This search goes through 10 crystals of four elements to find one with a formation energy of -1.9074 eV/atom within 0.0700 eV/atom. Candidates are calculated one by one using PBEsol in VASP. For each candidate, the volume per atom is known from previous calculations:

| candidate | volume per atom (Å³) |
|---|---|
| GaB2SbP2 (P3m1) | 16.46 |
| Al3NiCuRu (P4mm) | 12.66 |
| Zr6AlSiC4 (P-6m2) | 15.24 |
| TiAlCoRh (Pmmm) | 12.98 |
| BaZrCuO4 (I4mm) | 13.30 |
| MgAlInO4 (R3m) | 11.20 |
| ZnCoSO (P3m1) | 14.61 |
| Al6CoPtRh4 (P4/mmm) | 13.05 |
| LaGaInNi (Cmmm) | 21.05 |
| Al4Co2RhRu (Pmm2) | 12.26 |

For crystals of four elements, earlier results suggest that the volume per atom and the formation energy rise together: a larger volume per atom mostly means a higher formation energy. The choice of candidate follows this rule. We start with TiAlCoRh, which gives -0.7261 eV/atom. To bring the result down, we choose MgAlInO4, whose volume per atom of 11.20 Å³ is smaller. Its result is -2.5014 eV/atom. From a straight line through the last two results, the target should sit at a volume per atom of about 11.80 Å³. Al4Co2RhRu, with 12.26 Å³, is the nearest remaining candidate and gives -0.7506 eV/atom. After three runs, the search ends without a match. Going by the results so far and the rule we used to choose candidates, the crystal we want should have a volume per atom between 11.20 Å³ and 12.26 Å³, but none of the untried candidates falls in that range. The closest result was the one for MgAlInO4, at -2.5014 eV/atom.